The question is at which share of Tl replaced by In the mean nearest-neighbour distance of CsTlI2 (P-3m1) reaches 3.6602 Å, within 0.0009 Å. This can be answered with calculations using PBE in SIESTA 5.4.2. Only the following settings can be run: 0, 25, 50, 75 and 100 %.

A first run at 0 % comes out at 3.6761 Å. At an end of the range, the first value was too high. There is nothing further out to try, so the search steps inward to 50 %, where the value is 3.6627 Å.

The direction was right, but the step was too short. At 100 % the result is 3.6572 Å. Fitting a straight line to the last two runs gives roughly 73 %. Taking the nearest available setting, 75 %, the result is 3.6599 Å. That is within tolerance of the target, so the search stops here.